### The band gap of crystals of four elements and the search for a match

Can one of 10 crystals of four elements reach a band gap of 4.0 eV? A match within 0.1 eV counts. We test candidates one after another with WC, run in Quantum ESPRESSO 7.5. A separate method, r2SCAN, was used earlier to relax the crystal structures. Here are the candidates with their mean atomic mass, which is already known.

```
candidate           mean atomic mass (u)
La2YAl3O9 (P-3m1)                   39.4
ZnPbTeS (P4/mmm)                   108.1
Al2CuAgO4 (P-6m2)                   36.2
TaNbAl2O8 (P2)                      38.0
Mg2Cd4Se3S3 (P3m1)                  69.3
Y2CuPSe2 (I-4m2)                    71.7
ZrTiPb2O6 (I4mm)                    64.9
LaNbPb2O6 (Pmm2)                    74.2
VW2Si4Ge2 (C2/m)                    75.1
Mg4SiGeO8 (P3m1)                    23.3
```

Among crystals of four elements, a higher mean atomic mass mostly goes with a smaller band gap, according to earlier results. The search uses this to pick the next candidate.

We start with Y2CuPSe2. The result is 0.6 eV. Too low. Al2CuAgO4 has a lower mean atomic mass, namely 36.2 u, so it comes next. It gives 1.1 eV. To bring the value up, we need a lower mean atomic mass. Mg4SiGeO8 has 23.3 u and gives 4.0 eV. The result is within the tolerance of the target value. This crystal is the answer.